The question for Ni8Si7Ge (Pm) is at which biaxial strain in the (100) plane its strain normal to the plane reaches 2.16 %, within 0.20 %. We are answering it with MACE-MPA-0 calculations in MACE. Runs are only possible at -2, -1, +1 and +2 %.

Starting from +1 %, we get −1.09 %. Our current value is too low, and a crystal that is stretched in a plane usually gets thinner across it. That tells us which side to search, so the next setting was −2 %, giving 2.23 %. That result falls inside the tolerance, which completes the search. An interpolation between the runs puts the setting for exactly 2.16 % at about −1.94 %.